Which biaxial strain in the (0001) plane gives BN (P6_3/mmc) a density of 2.37 g/cm³, within 0.01 g/cm³? Runs with rVV10 in the unnamed plane-wave code settle this. Calculations can only be run at the following settings: -2.4, -1.2, 0, +1.2 and +2.4 %.

Starting at 0 %, the calculation gives 2.25 g/cm³. The value so far is too low. Since stretching a crystal usually lowers its density, the next setting to try is −1.2 %, which gives 2.31 g/cm³.

Linearly, the target would lie at about −2.4 %. The closest setting available is −2.4 %. It gives 2.37 g/cm³. This is within the tolerance of the target, so the search ends here.